At what share of Be replaced by Mg does BeTe (zinc blende) have a maximum zone-centre vibration frequency of 335.9 cm⁻¹, to within 30.0 cm⁻¹? I find out with calculations in the unnamed plane-wave code, using PBEsol. Calculations can be done at 0, 25, 75 and 100 % and at no other settings.

I start at 0 % and obtain 542.0 cm⁻¹. I began at an extreme setting, and the value came out too high. That leaves the settings on a single side, and of these I take 75 % next. The result is 407.8 cm⁻¹. That moved toward the target without reaching it. I continue in the same direction to 100 % and get 279.9 cm⁻¹. The target of 335.9 cm⁻¹ lies between the results for 75 % and 100 %, which are neighbouring settings, but neither result is within the tolerance. The closest is 100 %, with 279.9 cm⁻¹. A straight line between the two results reaches the target at about 89 %.